Picking one of the crystals of space group I-42m by its minimum direct gap

The task is to find which of 8 crystals of space group I-42m has a minimum direct gap of 0.63 eV, within 0.10 eV. The minimum direct gap is calculated one candidate at a time with PBE in VASP 6.6.1.

Earlier calculations give the volume per atom for every candidate, listed here:

```
candidate  volume per atom (Å³)
NaLaZr2O6                  13.8
NaLaTi2O6                  11.8
AlGaIn2N4                  13.5
NaLaHf2O6                  13.5
CaLi2SiO4                  10.6
LaLuAl2O6                  10.6
Zr2HfGeO8                  11.1
Si7Sn                      22.0
```

A helpful pattern from earlier work on crystals of space group I-42m is that those with a larger volume per atom mostly have a smaller minimum direct gap. We can use that to decide which candidate to try.

The first candidate is CaLi2SiO4, and its minimum direct gap comes out at 5.72 eV. That is too high, so the next candidate should have a larger volume per atom: NaLaZr2O6, with a volume per atom of 13.8 Å³. It gives 3.75 eV. This is more than the target, which points toward a larger volume per atom. Si7Sn, with 22.0 Å³, gives 0.64 eV. This is close enough to the target of 0.63 eV, so the search ends here, after three runs.